The biaxial strain in the (0001) plane at which the density of states near the Fermi level of RuBiO3 (R3c) attains 0.703 states/eV per atom, to within 0.005 states/eV per atom, is to be determined. For this purpose, calculations are carried out with vdW-DF-cx using SIESTA 5.4.2. The structures used here had previously been relaxed with PBE. The settings open to calculation are restricted to -3.6, -2.4, -1.2 and 0 %.

A value of 0.676 states/eV per atom results from the first run, at 0 %. A value that is too low was obtained in the first run, which used the end point of the range of settings. The remaining settings all lie on one side of it, and -2.4 % is taken next. It gives 0.755 states/eV per atom.

A straight line through the last two runs reaches the target at about -0.8 %. The nearest available setting is -1.2 %, which gives 0.700 states/eV per atom. Since this falls within the tolerance, the search is complete, three runs having been made.